### Density of ZnSnO3 (R3c) tuned by biaxial strain in the (11-20) plane

Task: find the biaxial strain in the (11-20) plane at which the density of ZnSnO3 (R3c) reached 6.616 g/cm³, within 0.008 g/cm³. Calculations were run with PET-OMat-S in UPET. Only the settings -0.75, 0, +0.75 and +1.5 % were available for runs.

The first run, at 0 %, gave 6.559 g/cm³. So far the result was too low. It is known that stretching a crystal usually lowers its density. On that basis -0.75 % was chosen next. It gave 6.615 g/cm³. The search ended here, since the result was inside the tolerance. Total: two runs.